We search 14 crystals of space group I4/mmm that contain gallium for one with a mean nearest-neighbour distance of 2.67 Å to within 0.02 Å, computing each candidate in turn with PET-OMat-S in UPET 0.3.1. Each candidate's mean atomic mass, known in advance, is given in the table.

```
candidate    mean atomic mass (u)
YSc2GaN4                    38.07
Ga2Fe9Ge                    59.56
ZrGa8                       72.11
LaMn4Ga8                    70.50
Y2Ga3N5                     45.70
GaPt12GeSn2                170.05
Ti3Ga                       53.33
Sc3GaN4                     32.58
Sc3Ga2N5                    34.43
AlGa2Co3                    57.20
Mn3Ga                       58.63
GaRe3                      157.09
AlGa2Fe9                    55.75
AlGaFe4Co6                  56.14
```

Prior data on crystals of space group I4/mmm that contain gallium link a higher mean atomic mass with a larger mean nearest-neighbour distance in most cases. This relation directs the search.

Starting with AlGa2Co3, we obtain a mean nearest-neighbour distance of 2.48 Å. This is too low, so a crystal with a higher mean atomic mass follows: LaMn4Ga8, with 70.50 u. It gives 2.67 Å. This is the crystal sought, and the search ends after two runs.